Using HSE06@PBE in GPAW, we calculate the minimum direct gap of 11 crystals of three elements one at a time until one reaches 2.757 eV, within 0.100 eV. PBE supplies the relaxed structures on which these calculations rest.

The table lists the mean atomic mass of each candidate, which we already know.

```
candidate,structure,mean atomic mass (u)
Mg4Te3S,P-4m2,64.01
Be2SeS,P-4m2,32.26
NaBeAs,half-Heusler,35.64
GaAlN2,P4/mmm,31.18
CdPbF4,R-3m,65.93
ZrSn2N4,Pm,54.95
Rb4P3Br3,Cm,67.45
LiBO2,I-42d,12.44
SnPbO2,R3m,89.48
KTaO3,cubic perovskite,53.61
KAgO,I4/mmm,54.32
```

Earlier results on crystals of three elements point to a trend: where the mean atomic mass is higher, the minimum direct gap is mostly smaller. This trend guides the choice.

For SnPbO2, our first candidate, the minimum direct gap is 1.955 eV. The value is too low. Next comes Rb4P3Br3, whose mean atomic mass of 67.45 u is lower, and it gives 2.767 eV. That value matches the target, 2.757 eV, and the search ends after two runs.